# Search over biaxial strain in the (110) plane for a set volume per atom of Ga2InP3 (I-4m2)

The question is which biaxial strain in the (110) plane brings the volume per atom of Ga2InP3 (I-4m2) to 22.23 Å³, within 0.02 Å³. Calculations with PBEsol in VASP answer it. The set of possible settings is limited to 0, +0.75, +1.5 and +2.25 %.

At 0 %, the first result is 21.76 Å³.

The value so far is too low. It is known that stretching a crystal usually gives it more volume. This points to +0.75 %. The run there gave 21.92 Å³.

The linear estimate from the last two runs is about +2.20 %. The closest setting on offer is +2.25 %. The result is 22.24 Å³.

This is close enough to 22.23 Å³. The search is complete.